Dependence of the density of SiO2 (I4_1/amd) on biaxial strain in the (100) plane

At what biaxial strain in the (100) plane does the density of SiO2 (I4_1/amd) come to 3.57 g/cm³, within 0.01 g/cm³? Calculations with SevenNet-0 in SevenNet answer this. The runs are restricted to 0, +1.5, +3 and +4.5 %.

A first calculation at 0 % yields 3.80 g/cm³. With the current value too high, the search moves to +1.5 %, because stretching a crystal usually lowers its density. This setting gives 3.72 g/cm³.

A straight line through the last two runs reaches the target at about +4.3 %, and the nearest available setting, +4.5 %, gives 3.57 g/cm³. The result matches the target of 3.57 g/cm³ within the tolerance, so the search ends after three runs.